It is to be determined at which pressure the density of ZnTe (wurtzite) reaches 6.087 g/cm³, within 0.040 g/cm³. This is answered by calculations with LDA in GPAW. The available settings are limited to 0, 2, 4 and 6 GPa, and no runs are possible at other values.

The initial setting is 0 GPa, for which the calculation gives 6.014 g/cm³.

So far the result is too low. It is known that pressure raises the density. The search is therefore moved to 4 GPa, and 6.396 g/cm³ is obtained.

Since the results at 0 GPa and 4 GPa bracket the target, a run at 2 GPa is carried out next and yields 6.215 g/cm³.

A setting within the tolerance is not found. The results for the adjacent settings 0 GPa and 2 GPa lie on either side of the target of 6.087 g/cm³, each outside the tolerance. Of the two, 0 GPa is closer, at 6.014 g/cm³. The target is estimated to be reached at about 0.7 GPa by a straight line between them.